### Finding the biaxial strain in the (0001) plane that gives W3MoTe4S4 (P3m1) a target density

This page tracks a search for the biaxial strain in the (0001) plane that brings the density of W3MoTe4S4 (P3m1) to 8.45 g/cm³ within 0.03 g/cm³, with each run done in VASP 6.6.1 at the rev-vdW-DF2 level. Because runs can only be done at -2, -1, 0, +1 and +2 %, the question has to be settled at one of these settings.

The search begins at 0 %, where the value is 8.33 g/cm³. Our current value is too low. Physics points the way here: stretching a crystal usually lowers its density. Following that, we moved to -2 % and obtained 8.59 g/cm³. A straight line through the last two runs reaches the target at about -0.9 %. The nearest available setting is -1 %, and it gives 8.46 g/cm³. This meets the tolerance, and the search is finished.